The biaxial strain in the (001) plane at which the strain normal to the plane of LuScTa2O8 (P2) reaches -0.936 %, within 0.100 %, is determined from calculations with MACE-MPA-0 in MACE. Runs can be carried out at -1.6, -0.8, +0.8 and +1.6 % and at no other settings.

At +0.8 %, a value of -0.654 % is obtained.

The last value was found to be too high. This points to the side of +1.6 %, because a crystal that is stretched in a plane usually gets thinner across it, and a value of -1.314 % was obtained with that setting. Neither +0.8 % nor +1.6 % gives a result within the tolerance of the target, although these neighbouring settings bracket -0.936 %. The closest result is that of +0.8 %, -0.654 %. By linear interpolation, the target would be reached at about +1.14 %.